The question here concerns HfVSe2S2 (single layer): what biaxial strain in its plane brings its mean nearest-neighbour distance to 2.493 Å, give or take 0.001 Å? Calculations with PBE, carried out in VASP, provide the answer. The settings available for the runs are limited to 0, +0.5, +1 and +1.5 %.

The search opens with a run at +1 %, and the result is 2.490 Å. The result up to this point is too low. It is known that stretching a crystal usually moves its atoms apart, so the setting has to be shifted accordingly, and with +1.5 % the calculation gives 2.493 Å. This meets the target of 2.493 Å within the tolerance, and so the search is finished.